This section searches 11 crystals of space group I-42d for a band gap of 2.162 eV within 0.100 eV, calculating one candidate after another with PBEsol in the unnamed plane-wave code. Known volume per atom of the candidates (earlier calculations):

| candidate | volume per atom (Å³) |
|---|---|
| ZnSnP2 | 22.28 |
| GaAlP2 | 20.30 |
| MgSiN2 | 10.61 |
| NaAlTe2 | 32.99 |
| MgZnTe2 | 30.57 |
| TiSi3O8 | 18.56 |
| TlCuSe2 | 25.12 |
| AgGaS2 | 20.96 |
| InAgSe2 | 27.29 |
| LiBS2 | 14.47 |
| CaSiAs2 | 23.35 |

For crystals of space group I-42d, earlier results indicate that the band gap is mostly smaller where the volume per atom is larger. The search uses this as a guide.

The first run, on ZnSnP2, yields 0.797 eV.

The result falls short of the target. The next candidate has a smaller volume per atom: LiBS2 (14.47 Å³), giving 2.210 eV.

This is the crystal sought. The search is complete after two runs.